The question is which of 10 crystals of space group F-43m has a shear modulus within 3.0 GPa of 18.0 GPa. Calculations with PET-OMat-S in UPET are made for one candidate after another.

Earlier calculations give the volume per atom of every candidate. These values are collected in the table below.

```
candidate	volume per atom (Å³)
YScIr4	17.54
CsRbSnI6	47.72
LaGdPt4	19.76
SiGe5N8	9.92
ScZrIr4	16.97
TiGeO4	23.14
TiCoPtMo	14.20
Mn2FeCo	11.28
MnGaPtRu	14.19
InMo4Se8	21.76
```

Earlier results for crystals of space group F-43m point to a relation between volume per atom and shear modulus. A larger volume per atom mostly comes with a lower shear modulus. The search is guided by this relation.

The first candidate, LaGdPt4, gives 54.1 GPa.

Since the result is too high, TiGeO4 is chosen next for its larger volume per atom of 23.14 Å³. It yields 21.6 GPa.

The result is above the target. The next candidate, CsRbSnI6, has a larger volume per atom of 47.72 Å³ and gives 4.0 GPa.

The search closes here without a result. The rule that guided it, applied to the values obtained, calls for a volume per atom from 23.14 Å³ to 47.72 Å³. No untried candidate lies in that range. Of the crystals computed, TiGeO4 came closest, with 21.6 GPa.